Candidates: 10 crystals of space group Cmcm. Target longitudinal speed of sound: 2.894 km/s, within 0.100 km/s. Method: PBE in VASP 6.6.1, one candidate at a time.

Below, each candidate appears with its known mean atomic mass.

| candidate | mean atomic mass (u) |
|---|---|
| Na2PdAs2 | 60 |
| K2AgBi | 99 |
| Li4SiO4 | 13 |
| Na2AgSb | 69 |
| WSiGe | 95 |
| Li2AgAs | 49 |
| Li2AgBi | 83 |
| Au | 197 |
| Na2AgAs | 57 |
| BiAsO4 | 58 |

Earlier results for crystals of space group Cmcm show a trend. Those with a higher mean atomic mass mostly have a lower longitudinal speed of sound. This guides the choice.

The first candidate is Li2AgAs. Its longitudinal speed of sound comes out at 3.504 km/s. The result is too high. Next is Na2AgSb, with a higher mean atomic mass (69 u). It gives 3.197 km/s. The value lies above the target. A candidate with a higher mean atomic mass is needed. Li2AgBi, at 83 u, gives 2.875 km/s. This is the crystal that was looked for. The search took three runs.